**Finding a crystal with a given maximum zone-centre phonon frequency without LO shift among crystals of four elements**

Which of 12 crystals of four elements comes to a maximum zone-centre phonon frequency without LO shift of 733 cm⁻¹, within 20 cm⁻¹, is found by calculating the candidates one after another with MACE-MPA-0 in MACE. The starting point is the mean nearest-neighbour distance of each candidate, which earlier calculations have already supplied:

\begin{tabular}{lrr}
\hline
candidate & structure & mean nearest-neighbour distance (Å) \\
\hline
MgZn2SnO4 & Cm & 2.03 \\
BaTiTeO2 & I4mm & 2.36 \\
V2MnCoP2 & R3m & 2.32 \\
Mg3Si2GeN6 & P31m & 1.81 \\
SmCuBiO4 & I4mm & 2.18 \\
Zr2NbSiO8 & Cmmm & 1.92 \\
B4Sb2AsN & R3m & 1.96 \\
SiGe3Sn2N8 & C2/m & 1.96 \\
InCuAsCl & R3m & 2.48 \\
InBi3Se2O4 & Amm2 & 2.47 \\
Zn4SiSnO8 & I-4 & 1.86 \\
SrPtTeO6 & P312 & 2.05 \\
\hline
\end{tabular}

The choice of candidates is guided by what earlier results show for crystals of four elements: a larger mean nearest-neighbour distance usually comes with a lower maximum zone-centre phonon frequency without LO shift.

Starting with V2MnCoP2, we find a maximum zone-centre phonon frequency without LO shift of 342 cm⁻¹.

The last result lies below the target, which calls for a smaller mean nearest-neighbour distance. The candidate Zr2NbSiO8, at 1.92 Å, yields 735 cm⁻¹.

This result is within the tolerance, and so this crystal is the answer to the search.